So for W3MoSi7Ge (I4mm), we're looking for the biaxial strain in the (110) plane where the density comes out at 9.302 g/cm³, within 0.020 g/cm³. The runs are SevenNet-0, done in SevenNet. Runs are possible at -3, -1.5, 0, +1.5 and +3 %. That's the full list.

We start at 0 %. That gives 9.132 g/cm³.

So far the value is too low. We know that stretching a crystal usually lowers its density. So the next setting is −3 %. It gives 9.308 g/cm³.

This one is within the tolerance. So we are finished. It took two runs.

If we interpolate between the runs, we'd hit exactly 9.302 g/cm³ at about −2.90 %.